For Cd2AsCl (P3m1), the aim is a volume per atom of 30.0 Å³, within 0.1 Å³. The question is what biaxial strain in the (0001) plane gets there, and PBE calculations in GPAW answer it. Runs are possible at -2.4, -1.2, 0, +1.2 and +2.4 %, and at no other settings.

A first calculation is made at 0 %. It returns 30.8 Å³. It is well established that stretching a crystal usually gives it more volume. Given that the current value is too high, -1.2 % is the natural next choice, and it yields 30.4 Å³. The last two points, joined by a straight line, suggest about -2.4 %. Taking the nearest setting, -2.4 %, the result is 30.0 Å³. That meets the target within the tolerance, so no further runs are needed.